Finding the biaxial strain in its plane that gives Bi2Te3 (single layer) a target band gap

For Bi2Te3 (single layer), we look for the biaxial strain in its plane giving a band gap of 0.796 eV, accepting results within 0.020 eV. The calculations use PBE in GPAW 26.7.0. No intermediate settings are available, as runs are limited to -1, 0, +1 and +2 %.

We start at 0 %, which gives 0.933 eV. Too high. A single run cannot indicate the direction of change, so we try −1 % next, which gives 1.029 eV. Drawing a straight line through the two most recent points suggests about +1.4 %. The closest setting that can be used is +1 %, yielding 0.842 eV. The change was in the right direction but too small, so we go further, to +2 %, which yields 0.757 eV. No setting meets the tolerance. The target of 0.796 eV lies between the results for the neighbouring settings +1 % and +2 %, but neither is close enough. The nearer is +2 %, at 0.757 eV. A straight line between the two results reaches the target at about +1.5 %.